This page records a search for the pressure that brings the change in volume per atom of FePdAs2Se2 (P2_1) to -3.751 % (tolerance 0.200 %), using PET-OMAD-S in UPET. The only settings available for runs are 2.5, 5, 7.5 and 10 GPa.

I started at 10 GPa, which gives -6.615 %. The next run uses 7.5 GPa and gives -5.207 %. I chose it because the first run, made at the extreme setting, gave a result that was too low, so only settings on one side were left.

The linear estimate from the last two points is about 4.9 GPa. I ran the closest available setting, 5 GPa, and got -3.651 %. This meets the target of -3.751 % within the tolerance, and I stopped after three runs.